# The pressure at which CsFeSb (P4/nmm) reaches the wanted mean nearest-neighbour distance

The mean nearest-neighbour distance of CsFeSb (P4/nmm) should come to 2.83 Å, within 0.01 Å. I searched for the pressure that does this, using PBEsol in VASP. We can only run it at 0, 2, 4 and 8 GPa.

The starting point was 2 GPa, which gave 2.86 Å.

The value so far is too high. We know that pressure usually brings the atoms closer together. So I tried 4 GPa next. It gives 2.83 Å.

This lies within the tolerance of the target. The search took two runs.